# Determination of the thickness of a film with (001) faces at which Cu (fcc) attains a given mean nearest-neighbour distance

At what thickness of a film with (001) faces does the mean nearest-neighbour distance of Cu (fcc) come to 2.532 Å? A result within 0.002 Å is accepted, and each run is made with PET-OMat-S in UPET. The settings at which a calculation may be performed are restricted to 3.6, 8.9, 14.3 and 19.6 Å.

First, the calculation is carried out at 14.3 Å. The result is 2.541 Å. This is too high, and from a single run the direction of the next step cannot be known. A second run is therefore made at 3.6 Å, giving 2.499 Å.

The target is seen to lie between the results at 3.6 Å and 14.3 Å, so 8.9 Å, which lies between them, is tried next. It gives 2.533 Å. The result agrees with the target within the tolerance, so the search is stopped after three runs.

The table below lists the runs described above, in the order in which they were performed.

```
thickness (Å)  mean nearest-neighbour distance (Å)
14.3                                         2.541
3.6                                          2.499
8.9                                          2.533
```